In this exercise, the biaxial strain in the (10-10) plane is varied until the in-plane stress of Si4GeSnC4 (P3m1) equals −3.7 GPa within 0.6 GPa. The values are calculated with GFN1-xTB using tblite. The admissible settings for a run are -2, -1, +1 and +2 %. No other values can be treated.

The calculation at +1 %, our starting point, gives 3.2 GPa. We know from physics that more stretching needs more tensile stress. With the present value too high, the appropriate next setting is −2 %, and the calculation there gives −7.1 GPa. From a linear estimate based on the last two runs, the target should be reached at about −1.0 %. The run at −1 %, the nearest possible setting, gives −3.4 GPa. This agrees with the target within the tolerance, and the search concludes.

We now collect the runs described above in a single table, keeping the order in which they were made.

| strain (%) | in-plane stress (GPa) |
|---|---|
| 1 | 3.2 |
| −2 | −7.1 |
| −1 | −3.4 |